Goal: find, among 10 crystals that contain hafnium, a crystal whose formation energy is −3.050 eV/atom within 0.100 eV/atom. Calculations use PBE in VASP 6.6.1, one candidate at a time. Mean nearest-neighbour distances for each candidate, from earlier calculations:

```
candidate            mean nearest-neighbour distance (Å)
Hf3NbN4 (P4/mmm)                                  2.2210
HfCoRh2Ir3As4 (Pm)                                2.4545
Hf2CoNi3Si4 (P-4m2)                               2.3858
Hf2SnO6 (Immm)                                    2.1944
Hf3Sb (P6_3/mmc)                                  3.0832
HfSiO4 (Pmc2_1)                                   1.7342
HfW5N6 (C2/m)                                     2.0970
Zr5Hf2N7 (R-3m)                                   2.2793
Hf4NbN5 (I4/mmm)                                  2.2360
Mg4HfGeO8 (P3m1)                                  1.9172
```

Among crystals that contain hafnium, a larger mean nearest-neighbour distance has mostly gone with a higher formation energy in earlier results, so the choice is made with that in mind. A first calculation on Hf3Sb returns −0.216 eV/atom. With the value too high, Hf2SnO6 comes next for its smaller mean nearest-neighbour distance of 2.1944 Å, and it gives −2.764 eV/atom. A linear estimate from the last two results places the target near a mean nearest-neighbour distance of 2.0946 Å. The closest remaining candidate is HfW5N6 (2.0970 Å), which gives −0.210 eV/atom. So the rule of thumb fails for HfW5N6, whose result moved away from the target. Other factors besides mean nearest-neighbour distance are at work, and the search continues. With the value too high, HfSiO4 comes next for its smaller mean nearest-neighbour distance of 1.7342 Å, and it gives −3.055 eV/atom. This is the crystal we were looking for, so the search stops here.